The goal here is to find the share of As replaced by P at which AlInAs2 (P-4m2) has a lattice parameter c of 5.789 Å, within 0.010 Å. We answer this with PBEsol, using GPAW. The runs can only be made at the following settings: 0, 25, 50, 75 and 100 %.

The search begins with a run at 75 %, which gives 5.714 Å. That is too low. To find out which way to move, a second run at 50 % is needed. It gives 5.769 Å. That step was in the right direction, but short of the target. A run further on, at 25 %, gives 5.819 Å. No available setting meets the tolerance. The neighbouring settings 25 % and 50 % give results on either side of 5.789 Å, and of these 50 % comes closest with 5.769 Å. Interpolating linearly between them, the target would be reached at about 40 %.